The biaxial strain in the (0001) plane required for the mean nearest-neighbour distance of WMoS4 (P-6m2) to reach 2.414 Å, within a tolerance of 0.002 Å, is located by a series of PET-MAD-S 1.6+D3(BJ) runs in UPET. Only the settings -2, -1, 0, +1 and +2 % were accessible to the calculations.

The search is started at -1 %, where 2.398 Å is obtained. 0 % was tried next, because the value so far was too low and stretching a crystal usually moves its atoms apart. It gave 2.406 Å. Linear estimation based on the last two runs gives a setting of about +1.0 %. The run at +1 %, the closest available, results in 2.415 Å. With this value, the target of 2.414 Å is reached within the tolerance after three runs, and the search was stopped.